We look for the crystal among 13 crystals that contain phosphorus whose effective electron mass is 0.04 mₑ, within 0.01 mₑ, and calculate the effective electron mass of one candidate at a time with PBEsol+D3(BJ) in GPAW 26.7.0. For each candidate, earlier calculations already provide the band gap. The following table summarises these values.

| candidate | structure | band gap (eV) |
|---|---|---|
| GaP | zinc blende | 1.48 |
| Al3SbAsP | P3m1 | 0.36 |
| Al4SbAsP2 | Amm2 | 0.31 |
| AlGa2P3 | P3m1 | 1.44 |
| B4PN3 | P-6m2 | 0.41 |
| AlP | zinc blende | 1.41 |
| Ga3SbAsP | Pmm2 | 0.34 |
| LiZnP | half-Heusler | 1.07 |
| Al3AsP2 | P3m1 | 1.17 |
| Mg3P2 | P-3m1 | 1.05 |
| MgSiP2 | I-42d | 1.03 |
| Ga2InP3 | P3m1 | 1.06 |
| B12AsP | R3m | 2.49 |

Earlier results for crystals that contain phosphorus show that those with a larger band gap mostly have a larger effective electron mass, and this guides the choice of the next candidate.

We begin with B4PN3 and obtain 0.09 mₑ. The value lies above the target, and Ga3SbAsP, with a smaller band gap of 0.34 eV, comes next. The calculation yields 0.04 mₑ. This crystal fits the target of 0.04 mₑ, and the search concludes after two runs in total.